# Finding the biaxial strain in the (010) plane that gives Al7InP4N4 (Cm) the wanted mean nearest-neighbour distance

Here the target is a mean nearest-neighbour distance of 2.063 Å for Al7InP4N4 (Cm), within 0.001 Å, and the quantity we vary is the biaxial strain in the (010) plane. Calculations are done with PBE in VASP 6.6.1. Keep in mind that calculations are available only at 0, +1, +2 and +3 %, so the answer has to be one of these settings.

We start at 0 % and obtain 2.054 Å.

So far the result is too low. Recall that stretching a crystal usually moves its atoms apart. Following that, we try +1 % next and obtain 2.063 Å.

That is close enough to the target of 2.063 Å, and the search ends after two runs.